## Tuning the volume per atom of CdS (wurtzite) by biaxial strain in the (0001) plane

At which biaxial strain in the (0001) plane does the volume per atom of CdS (wurtzite) come to 24.917 Å³? The answer is found by calculations with PBEsol+D3 in SIESTA. A deviation of up to 0.050 Å³ is accepted. Calculations are restricted to the settings 0, +1.5, +3 and +4.5 %.

The search starts at 0 %. The result is 24.206 Å³. The value so far is too low. Since stretching a crystal usually gives it more volume, the next setting is taken from the side this points to. That setting is +3 %. It gives 24.801 Å³. The last step went in the right direction but not far enough. The next run goes further, to +4.5 %. It gives 25.065 Å³. Between +3 % and +4.5 % there is no further setting to try. The target of 24.917 Å³ falls between their two results, but both miss the tolerance. The best available setting is +3 %, which gives 24.801 Å³. A linear estimate puts the target at roughly +3.7 %.

Each run of the workflow has one row in the table below. The rows keep the order of the runs.

| strain (%) | volume per atom (Å³) |
|---|---|
| 0 | 24.206 |
| 3 | 24.801 |
| 4.5 | 25.065 |